Using MACE 0.3.16 with MACE-MPA-0, runs at several settings were made to find the thickness of a film with (0001) faces at which the mean nearest-neighbour distance of Na3P (P6_3/mmc) is 2.910 Å, within 0.002 Å. Only the settings 4.4, 8.8, 13.3 and 17.7 Å were available for the runs.

The first run, at 8.8 Å, gives 2.920 Å. This is too high, and one run alone does not show which way to go, so a second run was made at 17.7 Å, which gives 2.906 Å. Because the target falls between the values at 8.8 Å and 17.7 Å, I ran the next calculation at 13.3 Å, in between, and obtained 2.910 Å. This is close enough to the target of 2.910 Å, so the search ended after three runs.